The search looked for a maximum zone-centre phonon frequency without LO shift of 244.8 cm⁻¹, within 10.0 cm⁻¹, among 9 crystals that contain scandium. Each candidate was calculated in turn in GPAW at the LDA level. For all candidates, the mean atomic mass was known beforehand:

| candidate | mean atomic mass (u) |
|---|---|
| ScGaAsP (R3m) | 55 |
| ScN (rock salt) | 29 |
| ScInN2 (P3m1) | 47 |
| Sc2SeS2 (I-4m2) | 47 |
| ScAlSe3 (P3m1) | 62 |
| ScGaPd2 (Heusler) | 82 |
| RbScSe2 (R-3m) | 72 |
| CsSc3Au2Te6 (C2/m) | 119 |
| SrScGeH (P-6m2) | 52 |

Among crystals that contain scandium, a higher mean atomic mass had mostly gone with a lower maximum zone-centre phonon frequency without LO shift in earlier results. The choice was guided by this. The calculation for ScGaAsP, the starting candidate, gave 340.8 cm⁻¹. Too high. The search moved to a higher mean atomic mass and chose RbScSe2, at 72 u, which gave 275.8 cm⁻¹. Drawing a straight line through the previous two results pointed to a mean atomic mass of about 80 u. Among those left, ScGaPd2 (82 u) was closest. Its result was 244.1 cm⁻¹. This crystal matched the target of 244.8 cm⁻¹, and the search was ended after three runs.